This search looks for the biaxial strain in the (010) plane that gives MgZnSeS (Pmm2) a density of 3.54 g/cm³, within 0.01 g/cm³. Each run is a calculation with PBE in GPAW. Runs were possible at a fixed set of values, namely 0, +0.8, +1.6 and +2.4 %.

The first run, at 0 %, gives 3.57 g/cm³. The result is too high. Basic physics says that stretching a crystal usually lowers its density. This makes +1.6 % the sensible next setting. It returns 3.50 g/cm³.

Drawing a straight line through the last two results points to about +0.69 %. The closest setting we can use is +0.8 %. It gives 3.54 g/cm³. The value falls within the tolerance. With three runs, the search is complete.